## How I found the strain along [111] under uniaxial stress for a chosen transverse strain in AlSb (zinc blende)

I wanted to find the strain along [111] under uniaxial stress at which AlSb (zinc blende) has a transverse strain of 0.222 %, give or take 0.020 %, and used PBEsol in ABINIT 10.8.3 to get there. My runs are limited to -1, -0.5, +0.5 and +1 %, with nothing in between.

At -0.5 % the first calculation gives 0.110 %. The result so far is too low, and a crystal that is stretched in one direction usually shrinks across it. That points to -1 %, and the run there gave 0.222 %. That is within the tolerance, so I stopped there.